## Crystals that contain scandium screened by phonon-limited resistivity at 300 K

The aim was to find which of 10 crystals that contain scandium had a phonon-limited resistivity at 300 K of 74 μΩ cm, within 3 μΩ cm. The phonon-limited resistivity at 300 K was calculated with PBEsol in the unnamed plane-wave code, one candidate at a time.

The Drude plasma energy of each candidate was known from earlier calculations and is listed in the table below.

```
candidate   structure  Drude plasma energy (eV)
MgSc        CsCl type                      4.29
ScS         NiAs type                      4.03
Sc2GeSe          R-3m                      2.92
La3ScN          Pm-3m                      4.40
Sc2O         I4_1/amd                      2.97
ScSi2            Cmcm                      5.38
ScHfN2           R-3m                      6.78
Sc3In      Cu3Au type                      3.18
Sc2N         I4_1/amd                      2.80
ScRu        CsCl type                      7.55
```

Earlier results for crystals that contain scandium had shown that those with a higher Drude plasma energy mostly had a lower phonon-limited resistivity at 300 K. This guided the choice of candidates.

La3ScN was calculated first and gave 40 μΩ cm. A result that low called for a lower Drude plasma energy. The next candidate, Sc2N, with a Drude plasma energy of 2.80 eV, gave 75 μΩ cm. With this result, the crystal that had been sought was found after two runs.